Here we search for the thickness of a film with (010) faces that brings the work function of CuSe2 (Pnnm) to 4.919 eV within 0.009 eV, using PBE in SIESTA 5.4.2. Keep in mind that the structures were not relaxed with the same method: the relaxation was done with PBEsol. Only 6.1, 9.2, 12.2 and 15.3 Å can be chosen as settings for a run.

The first run, at 12.2 Å, gives 4.958 eV. Too high. With only one point we do not yet know which way to move, so we run at 9.2 Å and get 4.998 eV. That step took us the wrong way. At 15.3 Å, on the opposite side, the result is 4.922 eV. Since this lies within the tolerance, we stop here.